This search covers 15 crystals that contain titanium. We seek a density of 4.761 g/cm³ within 0.200 g/cm³. Each candidate is calculated in turn with WC in SIESTA.

Below, each candidate appears with its known mean atomic mass.

| candidate | structure | mean atomic mass (u) |
|---|---|---|
| TiSnPb2O6 | R3m | 68 |
| Ti2SnO6 | C222 | 34 |
| Sr3ZrTi2O9 | P-3m1 | 40 |
| Ti2Al2Ni2CuRu | P4mm | 54 |
| Ti2CN | Pnnm | 30 |
| Ba2ZrTiO6 | Pmm2 | 51 |
| TiCoSi | Pnma | 45 |
| TiSiN2O | Cc | 24 |
| TiPtSn2Se8 | C2/m | 93 |
| Ti2AlMo | P4/mmm | 55 |
| ZrTiGe2O6 | I4mm | 38 |
| ZrTi3Si2Ge2 | Pmm2 | 55 |
| HfTi2C3 | P-3m1 | 52 |
| Na2TiCrO6 | P4/mmm | 24 |
| TiAl4Cu | I4/mmm | 37 |

For crystals that contain titanium, mean atomic mass and density mostly rise together in earlier results. A higher mean atomic mass therefore suggests a higher density. The first candidate is Sr3ZrTi2O9. Its density comes out at 5.229 g/cm³. This is too high, so a crystal with a lower mean atomic mass is next: Ti2SnO6, with 34 u. It gives 2.743 g/cm³. The last two results suggest, by a linear estimate, a mean atomic mass of about 39 u. ZrTiGe2O6 is closest among those left, at 38 u. It yields 4.796 g/cm³. The result is close enough to 4.761 g/cm³, so this is the crystal looked for.